Biaxial strain in the (010) plane needed for a given volume per atom in MnFe4Ni11 (Cm)

At what biaxial strain in the (010) plane is the volume per atom of MnFe4Ni11 (Cm) equal to 11.578 Å³, within 0.020 Å³? MEAM calculations in LAMMPS give the answer. The search is limited to -1.2, 0, +1.2 and +2.4 %, as runs at other settings are not possible.

First run: 0 %, result 11.329 Å³.

The value so far is too low. Since stretching a crystal usually gives it more volume, the next setting is +1.2 %. It gives 11.450 Å³.

A linear estimate from the last two runs puts the target near +2.5 %. The closest setting, +2.4 %, gives 11.568 Å³.

This is within the tolerance of the target, so the search ends.

Below are the runs in sequence, as described above.

```
strain (%)  volume per atom (Å³)
0                         11.329
1.2                       11.450
2.4                       11.568
```